This search covers 12 crystals with the wurtzite structure. The aim is a lattice parameter a of 4.06 Å, within 0.04 Å, calculated with SevenNet-l3i5 in SevenNet, one crystal after another.

The table below gives the mean atomic mass, known in advance, for each candidate.

```
candidate  mean atomic mass (u)
AlSb                      74.37
MgO                       20.15
GeSn                      95.67
CuCl                      49.50
SiPb                     117.64
InP                       72.90
GaAs                      72.32
AlP                       28.98
CdSe                      95.69
HgS                      116.33
LiCl                      21.20
CuF                       41.27
```

Earlier results for crystals with the wurtzite structure show that those with a higher mean atomic mass mostly have a larger lattice parameter a. This guides the choice of candidates.

We start with CuF and get 2.81 Å. We need a higher value and turn to SiPb, with a higher mean atomic mass of 117.64 u. It returns 4.47 Å. From the last two results, a straight line places the target at a mean atomic mass of about 98.78 u. CdSe, with 95.69 u, lies closest and yields 4.39 Å. That is too high, so we move to a crystal with a lower mean atomic mass: GaAs, at 72.32 u. It gives 4.06 Å. This crystal is the one the search looks for, so it stops here.